For LuAlO3 (R3c), the biaxial strain in the (0001) plane is varied until the minimum direct gap reaches 4.72 eV within 0.03 eV, with each run calculated by PBEsol in GPAW. At settings other than -0.8, 0, +0.8 and +1.6 %, no runs could be done.

We start at 0 %, which gives 5.09 eV. This is too high, and one run does not show which way to go, so a second run is made at +1.6 %. It gives 4.73 eV. The difference from the target is within the tolerance, and the search was complete after two runs.